Out of 14 crystals of four elements, one with a formation energy of -2.44 eV/atom is wanted, within 0.10 eV/atom. The formation energy of each candidate is calculated separately, with PBEsol in VASP.

Earlier calculations give the volume per atom of each candidate, as listed below.

<table>
<tr><th>candidate</th><th>structure</th><th>volume per atom (Å³)</th></tr>
<tr><td>Ga3InAs3P</td><td>Pm</td><td>23.337</td></tr>
<tr><td>In4BiSbP2</td><td>R3m</td><td>30.512</td></tr>
<tr><td>Ti2NbWO8</td><td>Pm</td><td>10.888</td></tr>
<tr><td>MgZnSeS</td><td>I2_12_12_1</td><td>22.483</td></tr>
<tr><td>Cd4Hg2Te5Se</td><td>P3m1</td><td>33.346</td></tr>
<tr><td>Ti2V2Si3Ge</td><td>Fmm2</td><td>13.959</td></tr>
<tr><td>BaSrMo2O8</td><td>I-4</td><td>15.380</td></tr>
<tr><td>Mg3Zn3Te5Se</td><td>P31m</td><td>29.472</td></tr>
<tr><td>ZrTiMo4N6</td><td>P-3m1</td><td>10.065</td></tr>
<tr><td>Al4SbAs2N</td><td>Pmm2</td><td>20.076</td></tr>
<tr><td>ZrPbS2F2</td><td>P4mm</td><td>16.766</td></tr>
<tr><td>Na3In2CoO6</td><td>C2/m</td><td>11.445</td></tr>
<tr><td>Al2SiSnO6</td><td>R3</td><td>9.875</td></tr>
<tr><td>Mn2Fe2Ni3Pt</td><td>Amm2</td><td>11.841</td></tr>
</table>

Among crystals of four elements, a larger volume per atom has mostly gone together with a higher formation energy in earlier results, and the search uses this to choose the next candidate. The search begins with Na3In2CoO6. Its formation energy is -1.56 eV/atom. That is too high. A candidate with a smaller volume per atom is needed, so Al2SiSnO6 (9.875 Å³) comes next and gives -2.43 eV/atom. With this result, the search for a crystal near -2.44 eV/atom is complete.